To find the biaxial strain in the (100) plane at which Sc3Al2GaN6 (Amm2) has an in-plane stress of −4.3 GPa (within 0.9 GPa), calculations were run with r2SCAN using VASP. The data set contains runs for -2.4, -1.2, +1.2 and +2.4 %, and for no other settings.

At +1.2 %, the first calculation gives 4.1 GPa. The value so far is too high. Since more stretching needs more tensile stress, the next run uses −1.2 %, which gives −4.8 GPa. Since this falls within the tolerance, the search is complete. An interpolation between the runs puts the setting for exactly −4.3 GPa at about −1.07 %.